Finding the share of Na replaced by Ag that gives NaLiS (half-Heusler) a chosen band gap

Which share of Na replaced by Ag gives NaLiS (half-Heusler) a band gap of 1.67 eV, within 0.10 eV? We answer this with HSEsol calculations in VASP. All structures here are relaxed beforehand with PBE. We restrict the search to 0, 25, 50, 75 and 100 %, since these are the only settings at which a run is possible.

The first run, at 0 %, gives 3.99 eV. Our first choice is the setting at one end of the range, and the result is too high. Only one side is left to search. We continue with 50 %, which gives 2.57 eV. If we draw a straight line through the last two results, it hits the target near 82 %. At 75 %, the nearest setting, we obtain 2.02 eV. The last two runs, joined by a straight line, put the target at about 91 %. We take 100 % as the nearest setting and find 1.46 eV. Settings 75 % and 100 % are neighbours, and their results bracket 1.67 eV. Neither result is close enough. We report 100 % as the closest, at 1.46 eV, and a linear interpolation puts the target near 91 %.